### Searching among crystals of space group Pmc2_1 for a chosen mean nearest-neighbour distance

The question here is which of 9 crystals of space group Pmc2_1 has a mean nearest-neighbour distance of 1.93 Å, within 0.02 Å. The mean nearest-neighbour distance is calculated with r2SCAN+D3(BJ)-ATM in the unnamed code, one candidate at a time.

The following table gives the known mean atomic mass for every candidate.

<table>
<tr><th>candidate</th><th>mean atomic mass (u)</th></tr>
<tr><td>MgZnSe2</td><td>61.91</td></tr>
<tr><td>ZnAlNO</td><td>30.59</td></tr>
<tr><td>MgZnTe2</td><td>86.22</td></tr>
<tr><td>MgZnS2</td><td>38.45</td></tr>
<tr><td>H4CSN2</td><td>9.51</td></tr>
<tr><td>CaAlNO</td><td>24.27</td></tr>
<tr><td>AlCdNO</td><td>42.35</td></tr>
<tr><td>Zr2S3O</td><td>49.10</td></tr>
<tr><td>MgZnO2</td><td>30.42</td></tr>
</table>

Earlier results for crystals of space group Pmc2_1 show that those with a higher mean atomic mass mostly have a larger mean nearest-neighbour distance. This guides the choice of the next candidate.

Starting with MgZnS2, we obtain 2.36 Å. This is too high, so we turn to a crystal with a lower mean atomic mass: CaAlNO, with 24.27 u. It gives 1.93 Å. That settles the search: this crystal is the one that was looked for.